This section searches 13 crystals of space group R3m for a mean nearest-neighbour distance of 2.704 Å ± 0.040 Å. Calculations use rev-vdW-DF2 in VASP, one candidate at a time.

The candidates and their known mean atomic mass:

```
candidate   mean atomic mass (u)
ReMoTe4                      132
NaGaSeS                       51
Mg2TeSe                       64
TiWCN                         64
HgTe2C                       117
ScCuH2F2                      25
Ni2AsI                        80
BaSnPCl                       81
Si3GePb2C4                    62
SnPbTe3                      142
NiPt3Te4                     144
Si4Ge2SnC3                    41
MoTeS                         85
```

Trend used for selection, valid for crystals of space group R3m: a higher mean atomic mass usually goes with a larger mean nearest-neighbour distance, according to earlier results. For NaGaSeS, the first candidate, the calculation gives 2.646 Å. The value is too low. Si3GePb2C4, whose mean atomic mass is higher at 62 u, is calculated next and gives 2.050 Å. For Si3GePb2C4, the deviation from the target increased despite the trend in mean atomic mass. The rule of thumb does not hold in every case. Since the value is below the target, ReMoTe4 is chosen for its higher mean atomic mass (132 u). Result: 2.718 Å. The result matches 2.704 Å, so this crystal is the one sought. The search ends after three runs.